Setting the density of PtIrO4 (P-3m1) by means of biaxial strain in the (0001) plane

The target is a density of 10.38 g/cm³ for PtIrO4 (P-3m1), with a tolerance of 0.01 g/cm³. The setting varied is the biaxial strain in the (0001) plane. Each run uses PBE+D3(BJ) in VASP 6.6.1. Calculations are available only at -1.6, -0.8, 0, +0.8 and +1.6 %.

The first run is at −1.6 %. It gives 10.61 g/cm³. A result that is too high calls for a change of setting. The change is chosen because stretching a crystal usually lowers its density. −0.8 % is taken next. It yields 10.53 g/cm³. The last two runs define a straight line. It meets the target at about +0.70 %. The next run is at +0.8 %, the nearest available setting, and gives 10.39 g/cm³. The target of 10.38 g/cm³ is reached within the tolerance. The search ends after three runs.